# Crystals that contain hafnium: selection of a crystal with a given formation energy

A crystal with a formation energy of -2.6257 eV/atom, within a tolerance of 0.1000 eV/atom, is sought among 9 crystals that contain hafnium. Calculations are performed one crystal at a time, with r2SCAN in VASP.

The mean atomic mass is known for all candidates, as shown in the table.

```
candidate    structure  mean atomic mass (u)
Hf2AlCu           P3m1                 111.9
Hf2TiTaNbC5       Imm2                  73.9
Hf2TaW2C5         C2/m                  96.6
HfC             P6_3mc                  95.3
HfSi2GeO8           C2                  36.3
HfSn3Se8         I-42m                  97.2
BaSrHfVO6        F-43m                  55.0
HfAg5Sn2          Pmm2                 119.4
ZrHfGe2O8         C2/m                  45.2
```

For crystals that contain hafnium, earlier results indicate that the formation energy is mostly higher where the mean atomic mass is higher. The candidates are chosen on this basis.

Starting with HfSn3Se8, a value of -0.4819 eV/atom was obtained. Since the value was above the target, ZrHfGe2O8 was tried next, with a lower mean atomic mass of 45.2 u. The result was -2.5870 eV/atom. This crystal reproduces -2.6257 eV/atom within the tolerance and is therefore the one that was looked for.